To identify which of 8 crystals that contain magnesium has a band gap of 3.2 eV, within 0.2 eV, candidates are calculated singly with PBEsol0 in VASP 6.6.1. Structural relaxation preceded these calculations and was carried out with PBE. The table below gives the known mean atomic mass of each candidate.

| candidate | mean atomic mass (u) |
|---|---|
| MgTe2 (Pa-3) | 93.2 |
| Mg2TeS (P3m1) | 52.1 |
| Mg2SiGeO6 (R3) | 24.5 |
| MgCdSeS (P3m1) | 61.9 |
| Mg2TiGeO6 (R3) | 26.5 |
| Mg2HfTiO6 (Fm-3m) | 37.1 |
| MgSiO3 (C2/m) | 20.1 |
| MgZnSe2 (P3m1) | 61.9 |

Earlier results for crystals that contain magnesium show that a higher mean atomic mass mostly comes with a smaller band gap. This trend guides the choice of candidates.

1. The search starts with MgCdSeS, which gives 2.7 eV.
2. Too low. Moving to a lower mean atomic mass, the next candidate is Mg2TeS (52.1 u), with a result of 2.9 eV.
3. Drawing a straight line through the two latest results gives a mean atomic mass of roughly 37.4 u. Among the candidates left, Mg2HfTiO6 (37.1 u) is closest and gives 3.2 eV.

This matches the target within the tolerance, so this crystal is the one sought.